At which pressure does TiSi2SnO8 (P3) reach a density of 2.873 g/cm³, within 0.020 g/cm³? We settle this with PBEsol calculations done in Quantum ESPRESSO. We can run the calculation at 0, 1.5, 3 and 4.5 GPa, but not at settings between these values.

Our first calculation was done at 0 GPa. It gives 2.533 g/cm³. Our current value was too low. Physics helps here: pressure raises the density. That fixes the side of the next setting, 1.5 GPa, and the run there gave 2.674 g/cm³. From a linear estimate through the last two points, the target lies near 3.6 GPa. We ran the closest available setting, 3 GPa, and obtained 2.783 g/cm³. Drawing a straight line through the last two results puts the target at roughly 4.2 GPa. The next run was therefore at 4.5 GPa, the nearest available setting, and gives 2.876 g/cm³. The value is within the tolerance, and we stopped the search at this point, after four runs in total.